### Search among crystals of space group Pm-3m for a set density

Among 8 crystals of space group Pm-3m, one with a density of 4.106 g/cm³ (tolerance 0.200 g/cm³) is sought. The density is calculated candidate by candidate using r2SCAN+D3(BJ) in the unnamed code.

Known values of mean atomic mass for the candidates are as follows.

| candidate | mean atomic mass (u) |
|---|---|
| Te | 127.6 |
| Zr3HfO8 | 48.3 |
| Sc4CN3 | 29.2 |
| YRh3C | 81.9 |
| Zr3SnO8 | 43.4 |
| Zr3TiO8 | 37.5 |
| Sc4C3N | 28.7 |
| TaNb3B4 | 62.9 |

Candidates are picked using a trend seen in earlier results for crystals of space group Pm-3m, where a higher mean atomic mass mostly goes with a higher density.

The first candidate is Zr3TiO8, with a density of 5.939 g/cm³.

The value is above the target. The next candidate has a lower mean atomic mass: Sc4C3N, at 28.7 u, which gives 3.884 g/cm³.

A straight line through the last two results puts the target at a mean atomic mass of about 29.7 u. Of the candidates left, Sc4CN3 comes nearest (29.2 u), and it gives 4.194 g/cm³.

The search is complete after three runs, as this is the crystal sought.